Which of 14 crystals of four elements has a formation energy of -0.2007 eV/atom, within 0.0400 eV/atom? The formation energy is calculated for one candidate at a time with PBEsol in VASP 6.6.1. The table below lists the known mean atomic mass of every candidate.

| candidate | structure | mean atomic mass (u) |
|---|---|---|
| MnGaNiRh | Pmmm | 71.57 |
| Bi2AsSeCl | I-4m2 | 121.46 |
| ZnGa4As4S | R3m | 67.60 |
| ZnSiBiAs | R3m | 94.34 |
| GaIn2FeSe6 | P-6m2 | 82.90 |
| In8NiCuAg2 | P422 | 104.71 |
| Ga3In2Sb4As | Cm | 100.08 |
| TiTaSiGe | Pmmm | 82.38 |
| CuAu2PS4 | I-4 | 77.09 |
| Y2V2AlSb | Amm2 | 71.41 |
| GaIn2As2P | P3m1 | 80.03 |
| LiInAsCl | R3m | 58.03 |
| Ni3Cu2SbO8 | R-3m | 39.49 |
| K5PS4Cl2 | Amm2 | 35.47 |

Earlier results for crystals of four elements show a tendency for the formation energy to be higher when the mean atomic mass is higher. This is used to guide the selection.

We start with In8NiCuAg2, which gives -0.0476 eV/atom.

The value exceeds the target, so we turn to a lower mean atomic mass and calculate ZnSiBiAs (94.34 u), which yields 0.0543 eV/atom.

The result for ZnSiBiAs moved away from the target, against the rule of thumb, so the mean atomic mass is not all that counts. The search continues. Since the result is too high, the next candidate should have a lower mean atomic mass. We choose GaIn2As2P, with 80.03 u, and obtain -0.2264 eV/atom.

This crystal is therefore the one that was sought, and the search ends after three runs.